**A screen of films with (110) faces that contain mercury by work function**

Which of 14 films with (110) faces that contain mercury has a work function of 3.25 eV, within 0.08 eV? The work function was calculated for one candidate at a time with PBEsol in VASP 6.6.1.

Values of the mean nearest-neighbour distance from earlier calculations are available for all candidates and are shown in the table.

| candidate | crystal structure | film | mean nearest-neighbour distance (Å) |
|---|---|---|---|
| CdHgPt2Pb2(110) | – | 9 Å, Hg at the surface | 2.768 |
| In2HgTe3(110) | – | 13 Å, Hg at the surface | 2.982 |
| LiHg(110) | CsCl type | 4.6 Å | 2.873 |
| BaHg(110) | CsCl type | 8.7 Å | 3.459 |
| KHg2(110) | Imma | 4.3 Å | 3.158 |
| Mg2ZnHgO4(110) | – | 8 Å, Hg at the surface | 2.088 |
| Ti2HgSn(110) | Pmmm | 4.8 Å | 2.697 |
| HgPtSn(110) | half-Heusler | 11.3 Å | 2.747 |
| Ti6Zn2HgSn3(110) | – | 7 Å, Zn at the surface | 2.783 |
| Na2HgSn(110) | F-43m | 7.6 Å | 3.032 |
| Y3CdHg2Pt3(110) | – | 8 Å, Hg at the surface | 2.831 |
| Ca2ZnHg(110) | – | 10 Å, Zn at the surface | 3.080 |
| YHg(110) | CsCl type | 13.0 Å | 3.130 |
| K2AgHg3(110) | – | 9 Å, Ag at the surface | 3.004 |

In earlier results for films with (110) faces that contain mercury, crystals with a larger mean nearest-neighbour distance have mostly shown a smaller work function. This observation is used to choose among the candidates. For In2HgTe3(110), the first candidate, the calculated work function is 4.58 eV. To lower the result, a candidate with a larger mean nearest-neighbour distance is needed. BaHg(110), at 3.459 Å, gives 2.58 eV. Linear estimate from the last two points: target at a mean nearest-neighbour distance of about 3.299 Å. Closest remaining candidate: KHg2(110), at 3.158 Å. Result: 2.75 eV. As the result falls short of the target, the search moves to a smaller mean nearest-neighbour distance. The next candidate, K2AgHg3(110) (3.004 Å), yields 3.04 eV. The search ends here without a match. Going by the results so far and the rule that guided the search, the wanted crystal should have a mean nearest-neighbour distance between 2.982 Å and 3.004 Å, but none of the untried candidates falls in that range. The closest result was that of K2AgHg3(110), at 3.04 eV.